For SiSn (Cm), we vary the share of Sn replaced by Ga and calculate the lattice parameter c with PET-OMat-S in UPET 0.3.1 until it meets 7.34 Å, within 0.01 Å. We can run calculations only at 0, 6.25, 12.5 and 25 %.

A first run at 6.25 % returns 7.38 Å.

To find the direction after a result above the target, we run at 12.5 % and obtain 7.34 Å.

This value falls within the tolerance, and the search concludes.